The question is which of 12 films with (110) faces that contain platinum has a work function of 4.00 eV, within 0.06 eV. I calculate the work function with PBE in the unnamed code, one candidate at a time.

From earlier calculations I already have the mean nearest-neighbour distance of every candidate. They are listed here.

| candidate | crystal structure | film | mean nearest-neighbour distance (Å) |
|---|---|---|---|
| Ti2AlPt(110) | – | 8 Å, Pt at the surface | 2.687 |
| FeCo2Pt(110) | – | 8 Å, Pt at the surface | 2.446 |
| Hf4MnCuPt2(110) | – | 9 Å, Mn at the surface | 2.667 |
| Ni2PdPt(110) | Pmmm | 6.5 Å | 2.590 |
| Y2ZnPt(110) | P4/mmm | 5.0 Å | 2.858 |
| Ni3Pt(110) | C2/m | 8.8 Å | 2.467 |
| HfPtBi(110) | I4mm | 4.8 Å | 2.735 |
| Ti3Ni2PtGe6(110) | – | 10 Å, Pt at the surface | 2.481 |
| Pd4Pt2Si2Ge(110) | Amm2 | 5.2 Å | 2.386 |
| BaSrPt2Sb6(110) | Amm2 | 10.6 Å | 2.846 |
| Hf2CuPt(110) | – | 9 Å, Cu at the surface | 2.736 |
| PtW3Si3Ge2(110) | – | 14 Å, Pt at the surface | 2.615 |

Earlier results for films with (110) faces that contain platinum show that those with a larger mean nearest-neighbour distance mostly have a smaller work function. This relation guides the choice among the candidates.

The first calculation, for FeCo2Pt(110), gives a work function of 5.25 eV. That is too high, so the next candidate should have a larger mean nearest-neighbour distance. I chose Hf2CuPt(110), whose mean nearest-neighbour distance is 2.736 Å. It gives 4.01 eV. That settles it: Hf2CuPt(110) gives 4.01 eV, which meets the target. Total: two runs.